### Identifying a crystal with a specified maximum atomic spin moment among crystals that contain manganese

The aim of this search is to find which of 9 crystals that contain manganese has a maximum atomic spin moment of 4.0 μB, within 0.1 μB. The maximum atomic spin moment is calculated for one candidate at a time with PBE in CP2K 2026.2.

For each candidate, the density of states near the Fermi level has been determined in earlier calculations. These values are as follows.

```
candidate     structure  DOS within 0.2 eV of the Fermi level (states/eV per atom)
MnAlGa2         Heusler                                                      0.512
Mn2GaFeC         P4/mmm                                                      0.796
LaMn2Si2         I4/mmm                                                      0.604
MnCrC2O6            R-3                                                      0.340
MnPdSb     half-Heusler                                                      0.327
MnFe2Pt          I4/mmm                                                      0.743
MnCoP             P-62m                                                      0.464
MnMoSi2            P2_1                                                      0.677
MnZn3        Cu3Au type                                                      0.558
```

For crystals that contain manganese, a higher density of states near the Fermi level has mostly been accompanied by a smaller maximum atomic spin moment in earlier results. This relation is used to direct the search.

1. The first candidate is Mn2GaFeC, whose maximum atomic spin moment comes out as 2.2 μB.
2. As the value is too low, the search moved to a lower density of states near the Fermi level, taking MnAlGa2 (0.512 states/eV per atom). The outcome was 4.0 μB.

This crystal meets the requirement, and the search is accordingly closed.